# Screening films with (110) faces for a target electron affinity

Question: which of 11 films with (110) faces has an electron affinity of 3.3 eV, within 0.1 eV? The electron affinity is calculated with LDA in CP2K, one candidate at a time. Structures come from an earlier relaxation with PBE. Each candidate's band gap, taken from earlier calculations:

| candidate | crystal structure | film | band gap (eV) |
|---|---|---|---|
| BAs(110) | zinc blende | 10.2 Å | 0.480 |
| LaOF(110) | half-Heusler | 10.2 Å | 3.873 |
| LaB5C(110) | P4mm | 5.9 Å | 0.239 |
| NaAlAsI(110) | Fmmm | 8.8 Å | 0.594 |
| Na4H3F(110) | P4/mmm | 7.2 Å | 3.336 |
| ScAl2GaN4(110) | P4mm | 10.7 Å | 0.909 |
| Sc2AlN3(110) | I4/mmm | 8.8 Å | 0.647 |
| K2MgMnF6(110) | C2/m | 9.3 Å | 2.193 |
| ScN(110) | rock salt | 6.4 Å | 0.883 |
| SiGe(110) | zinc blende | 9.9 Å, H-capped | 1.124 |
| TiSnS4(110) | Imma | 7.6 Å | 0.507 |

Earlier results for films with (110) faces show that a larger band gap mostly goes with a smaller electron affinity, which guides the choice.

First up is LaB5C(110), at 4.8 eV.

This is too high. The next candidate should have a larger band gap. SiGe(110), at 1.124 eV, gives 3.2 eV.

This is the crystal that was wanted, and the search ends.